Screening films with (11-20) faces by surface energy

We search among 15 films with (11-20) faces for one with a surface energy of 2.863 J/m² within 0.100 J/m², computing one candidate at a time with PET-OMAD-S in UPET. Earlier calculations give the mean nearest-neighbour distance for every candidate, as the following table shows.

| candidate | crystal structure | film | mean nearest-neighbour distance (Å) |
|---|---|---|---|
| GaInSbAs(11-20) | P3m1 | 6.5 Å | 2.55 |
| NiS(11-20) | NiAs type | 8.5 Å | 2.24 |
| Al6Cu3Ir(11-20) | P3m1 | 4.1 Å | 2.46 |
| TiNbC2(11-20) | R-3m | 4.6 Å | 2.12 |
| GeSb2Se4(11-20) | R-3m | 3.8 Å | 2.50 |
| SnPbTeS(11-20) | R3m | 4.3 Å | 2.72 |
| NiAs(11-20) | NiAs type | 5.4 Å | 2.33 |
| InBi(11-20) | NiAs type | 4.3 Å | 3.07 |
| LiSbTe2(11-20) | R-3m | 8.5 Å | 2.78 |
| CaPbS2(11-20) | R-3m | 6.1 Å | 2.79 |
| BaSrPI(11-20) | R3m | 6.9 Å | 3.05 |
| GaIn2Sb3(11-20) | P3m1 | 4.5 Å | 2.70 |
| BaAgBi(11-20) | P6_3/mmc | 9.8 Å | 3.00 |
| HfWCN(11-20) | P3m1 | 4.5 Å | 2.07 |
| Zr3HfN4(11-20) | P-6m2 | 6.3 Å | 2.12 |

Among films with (11-20) faces, a larger mean nearest-neighbour distance has mostly gone together with a lower surface energy in earlier results, and the search makes use of this. We begin with BaAgBi(11-20) and find 0.629 J/m². Since the result is too low, we go to a smaller mean nearest-neighbour distance: NiAs(11-20), at 2.33 Å, gives 1.169 J/m². The result lies below the target. We move to a smaller mean nearest-neighbour distance and choose HfWCN(11-20) (2.07 Å), which yields 2.845 J/m². The value meets the target of 2.863 J/m² within the tolerance, so this crystal is the one we want.